The aim was to find the strain along [010] under uniaxial stress at which the minimum direct gap of Ta3NbO10 (Pm) reached 2.14 eV, within 0.02 eV. Each run was a PBEsol calculation in SIESTA 5.4.2. All crystal structures came from an earlier relaxation with PBE. Only -1, -0.5, 0, +0.5 and +1 % were available as settings for the runs.

The starting point was -0.5 %, where the value came out as 2.48 eV. The value was above the target. With only one run the direction was unknown, so a second run followed at 0 %, giving 2.31 eV. From the last two runs, a linear estimate placed the target near +0.50 %. The closest setting that could be used was +0.5 %, where the value was 2.15 eV. The result matched the target of 2.14 eV within the tolerance, and no further runs were made.